Goal: a band gap of 0.749 eV for BiAsTeSe2 (single layer), within 0.020 eV, by choice of biaxial strain in its plane. The runs are done with PBE in GPAW. Only the settings -2, -1, 0, +1 and +2 % are available for runs.

Starting at -1 % gives 0.970 eV.

Too high, but a single point does not tell the direction. The second run, at 0 %, gives 0.902 eV.

From the last two runs, a linear estimate gives roughly +2.3 %. The nearest setting is +2 %, with a result of 0.739 eV.

This meets the target of 0.749 eV within the tolerance, and the search stops.